Searching crystals that contain nickel for a target bulk modulus

The question is which of 14 crystals that contain nickel has a bulk modulus of 176.4 GPa, within 5.0 GPa. The bulk modulus is calculated with PET-OMat-S in UPET, one candidate at a time.

The following table collects the volume per atom of each candidate from earlier calculations.

```
candidate             volume per atom (Å³)
Zr2InCdNi (Cmmm)                     19.99
SrTiNi2Sb2 (R3m)                     21.59
Co3Ni3Pd (R3)                        11.50
NiPtRu2 (P3m1)                       13.64
VNi4Mo (Pmmn)                        11.84
YNiBi (half-Heusler)                 22.75
Ni4N (Pm-3m)                         10.31
Co2Ni2Si7Ge (Fmm2)                   13.26
NiCuPdSn (Pmm2)                      14.66
NiCu3Sb3As5 (Pm)                     19.66
MnCoNi3Pt3 (Pmm2)                    13.05
MnCr2Ni2Pt3 (Cmmm)                   13.48
Fe3CoNi (Fmm2)                       11.39
Mn2NiAu (P4/mmm)                     14.25
```

Earlier results for crystals that contain nickel show that those with a larger volume per atom mostly have a lower bulk modulus, and this guides the choice of candidates.

1. The search opens with NiCu3Sb3As5, at 84.5 GPa.
2. The next candidate, MnCoNi3Pt3, has a smaller volume per atom of 13.05 Å³, chosen because the last result was too low. Its result is 173.4 GPa.

This crystal is the one sought, which ends the search after two runs.